This section seeks the share of As replaced by P for which Al4SbAs3 (Cm) attains a lattice parameter b of 4.0978 Å, allowing a deviation of 0.0060 Å. The lattice parameter b is calculated with PBE using VASP 6.6.1. Runs were possible at 0, 33.3, 66.7 and 100 % only, and the discussion below is confined to these settings.

Beginning at 66.7 %, the first run returns 4.0574 Å. Because the value is too low and one run does not show which way to move, a second setting, 0 %, is tried. The result there is 4.1439 Å. A straight line through the last two results reaches the target at about 36 %. The nearest available setting is 33.3 %, which gives 4.1008 Å. This is sufficiently close to the target value of 4.0978 Å, and the search ends here.